This entry records a search for the share of N replaced by P that brings the lattice parameter b of TaNO (P2_1/c) to 5.0615 Å, with a tolerance of 0.0030 Å. Each run uses HSE06 in the unnamed plane-wave code. Results can only be obtained for 0, 4.17, 6.25 and 12.5 %.

The search begins at 0 %, which gives 5.0267 Å. With the first result too low at an end of the range, only one side of the settings was left to try. Setting 4.17 % came next and yielded 5.0532 Å. On a linear estimate from the two latest runs, the target lies near 5.5 %. The nearest setting is 6.25 %, giving 5.0606 Å. That is close enough to the target of 5.0615 Å, and the search stops after three runs.